Among 11 crystals that contain gallium, we look for a Young's modulus of 204.1 GPa, allowing a tolerance of 9.0 GPa. The Young's modulus is computed with PET-OMat-S in UPET, one candidate at a time.

Earlier calculations provide the volume per atom for every candidate. These values are collected below.

| candidate | structure | volume per atom (Å³) |
|---|---|---|
| MnCr3GaSn | P4mm | 13.3 |
| CaGa2Te4 | Cccm | 32.3 |
| Y3GaN4 | P-43m | 16.6 |
| Nb3Cr3Ga2 | R32 | 14.9 |
| Ga2InN3 | P-3m1 | 10.9 |
| Nb8GaNi2Si | P422 | 16.4 |
| AlGa2B3N6 | P31m | 8.7 |
| GaIn2As2P5 | R3m | 24.0 |
| Al5GaAs3P3 | P3m1 | 22.2 |
| GaCo2NiN | P4/mmm | 10.6 |
| GaInAsP | P3m1 | 25.1 |

For crystals that contain gallium, earlier results indicate that the Young's modulus is mostly lower when the volume per atom is larger. The search makes use of this. A first calculation for Ga2InN3 yields 267.3 GPa. The result lies above the target. Moving to a larger volume per atom, we calculate Nb8GaNi2Si (volume per atom 16.4 Å³) and find 206.9 GPa. The search thus ends with this crystal, which meets the target within the tolerance.